**Candidates with a given surface energy from films that contain indium**

The target is a surface energy of 0.621 J/m², with a tolerance of 0.060 J/m², among 13 films that contain indium. Each candidate is calculated in turn with PET-OMat-S in UPET 0.3.1.

From earlier calculations, the candidates have the following values of the mean nearest-neighbour distance.

```
candidate	crystal structure	film	mean nearest-neighbour distance (Å)
AlInSbAs(11-20)	R3m	8.8 Å	2.5705
GaIn3N4(010)	Cm	6.9 Å	2.0221
Cs2NaInCl6(110)	Fm-3m	14.8 Å	2.7874
Al2InAsP2(11-20)	P3m1	6.0 Å	2.4148
In2Ge2O7(110)	C2/m	5.3 Å	1.8427
InCo(110)	CsCl type	17.4 Å	2.6807
Li2InNi(110)	F-43m	10.8 Å	2.6046
GaIn4P5(100)	Imm2	6.1 Å	2.4867
Sc2InN3(100)	C2/m	9.5 Å	2.1839
GaInO3(001)	C2/m	5.9 Å	1.9117
Al2In3P5(11-20)	R3m	4.0 Å	2.4150
Al2InSb3(11-20)	P3m1	6.7 Å	2.7164
ScInN2(10-10)	R-3m	5.6 Å	2.0996
```

Among films that contain indium, a larger mean nearest-neighbour distance has mostly gone with a lower surface energy in earlier results, and the search uses this as a guide.

1. Starting with Cs2NaInCl6(110), the calculation gives 0.161 J/m².
2. That is too low, so a crystal with a smaller mean nearest-neighbour distance comes next: GaIn4P5(100), with 2.4867 Å. It gives 0.631 J/m².

This crystal is the one that was looked for, found after two runs.